**Identification of a crystal with a specified volume per atom among crystals of space group R-3m**

The aim is to identify which of 11 crystals of space group R-3m has a volume per atom of 11.4 Å³ within 0.7 Å³. Candidates are calculated one after another with LDA in GPAW.

Known values of the mean atomic mass for the candidates are collected in the table below.

| candidate | mean atomic mass (u) |
|---|---|
| NaScO2 | 25 |
| Ca2AsI | 70 |
| Sr2PI | 83 |
| B | 11 |
| Cs2Cd2Br3Cl3 | 84 |
| YHfC2 | 73 |
| SrZrN2 | 52 |
| Si3Ge | 39 |
| Ca2AsBr | 59 |
| Ca2AsCl | 48 |
| CdSnSe2 | 97 |

Candidates are selected using a trend found in earlier results for crystals of space group R-3m: those with a higher mean atomic mass mostly have a larger volume per atom.

1. The calculation of Si3Ge is carried out first and gives 20.3 Å³.
2. The last result exceeds the target. A candidate with a lower mean atomic mass is therefore calculated: B (11 u), which yields 7.0 Å³.
3. A linear estimate from the last two results places the target near a mean atomic mass of 20 u. The closest remaining candidate is NaScO2, at 25 u, which yields 11.1 Å³.

The target is thereby met within the tolerance, and this crystal is taken as the one looked for.